The question addressed here is which share of Se replaced by S gives InSe (R3m) a density of 5.30 g/cm³, to within 0.04 g/cm³. Runs are carried out with PBE+D3(BJ) in VASP 6.6.1. It should be borne in mind that the workflow permits runs at 0, 25, 50, 75 and 100 % alone.

Starting at 50 % yields 5.09 g/cm³. This is below the target, and a single run does not show which way to move, so a second run is made at 0 %. It gives 5.48 g/cm³. Fitting a straight line to the last two results puts the target at roughly 23 %. The closest setting that can be used is 25 %, and it gives 5.30 g/cm³. The target is reached to within tolerance, and the search ends.